We have 10 crystals of space group I4_1/amd and want one with a maximum zone-centre phonon frequency without LO shift of 438.67 cm⁻¹, allowing 20.00 cm⁻¹. Calculations with PBEsol in the unnamed plane-wave code are made for one candidate at a time.

For each candidate, the table lists the volume per atom from earlier calculations.

| candidate | volume per atom (Å³) |
|---|---|
| HfCdN2 | 12.5 |
| TaGaO4 | 11.0 |
| LuAgS2 | 20.2 |
| TaInO4 | 12.2 |
| BiVO4 | 14.2 |
| TaBO4 | 8.8 |
| LuVO4 | 12.6 |
| SrSi2 | 22.0 |
| TaAlO4 | 10.6 |
| SrAg2O2 | 16.3 |

Earlier results for crystals of space group I4_1/amd show that those with a larger volume per atom mostly have a lower maximum zone-centre phonon frequency without LO shift. We use this to guide the choice.

We begin with TaInO4, for which the calculation gives 872.75 cm⁻¹. The value lies above the target. Moving to a larger volume per atom, we calculate SrSi2, whose volume per atom is 22.0 Å³, and get 435.53 cm⁻¹. This crystal meets the requirement, which completes the search.